Target for this search: a volume per atom of 21.4 Å³ for Mg (hcp), within 0.5 Å³, set by choosing the share of Mg replaced by Al. The runs are done with MACE-MPA-0 in MACE. For now, the runs are limited to the settings 0, 37.5, 50, 87.5 and 100 %.

Starting at 37.5 %, the calculation gives 20.2 Å³. Next comes 87.5 %, because the value is too low and one run alone does not tell which way to go. This gives 17.2 Å³.

A straight line through the last two runs reaches the target at about 18 %. The nearest available setting is 0 %, which gives 22.8 Å³. No available setting gives a result within the tolerance. The target 21.4 Å³ falls between the results for 0 % and 37.5 %, two neighbours, and 37.5 % comes closest at 20.2 Å³. Interpolating in a straight line gives about 20 %.